## Matching an electron affinity within films that contain magnesium

This search goes through 10 films that contain magnesium until one reaches an electron affinity of 2.54 eV within 0.10 eV. Calculations use LDA in CP2K, one candidate at a time. Before these calculations, all structures had been relaxed with PBEsol.

The table lists the band gap of each candidate, taken from earlier calculations.

```
candidate,crystal structure,film,band gap (eV)
MgPbO3(11-20),R3c,10.8 Å,0.70
MgGeO3(100),C2/m,16.0 Å,1.81
MgCdSeS(11-20),R3m,4.2 Å,2.57
CaMgO4(001),P2_1/c,5.2 Å,3.13
Mg2SiSnN4(100),I-4,11.8 Å,0.20
MgO(10-10),P6_3/mmc,9.1 Å,3.05
MgZn2O3(110),–,"9 Å, Mg at the surface",0.68
Mg2ZnO3(001),I4/mmm,19.0 Å,2.04
Mg4AlSb(11-20),R-3m,4.7 Å,0.39
MgSiP2(110),I-42d,8.1 Å,1.07
```

Among films that contain magnesium, a larger band gap has mostly gone with a smaller electron affinity in earlier results. The search uses this to pick candidates. First, MgCdSeS(11-20) is calculated, giving an electron affinity of 3.79 eV. That is too high, so a crystal with a larger band gap comes next: CaMgO4(001), with a band gap of 3.13 eV. It gives 1.77 eV. The last two results, on a straight line, reach the target at a band gap of about 2.92 eV. We take MgO(10-10) (3.05 eV), the nearest remaining, and get 2.54 eV. This is the crystal the search was looking for.